## Strain along [1-100] under uniaxial stress as a means of setting the maximum zone-centre phonon frequency without LO shift of MgZnO2 (R-3m)

This study seeks the strain along [1-100] under uniaxial stress that brings the maximum zone-centre phonon frequency without LO shift of MgZnO2 (R-3m) to 531.6 cm⁻¹, within 0.6 cm⁻¹, by means of PBEsol calculations with VASP 6.6.1. The available runs are restricted to settings of -2, -1, 0, +1 and +2 %.

A first calculation is made at +2 %, giving 529.9 cm⁻¹.

A result that is too low at the outermost setting leaves only one direction open. The subsequent run therefore used +1 %, for which the value was 531.9 cm⁻¹. This falls within the tolerance, and the search is accordingly concluded.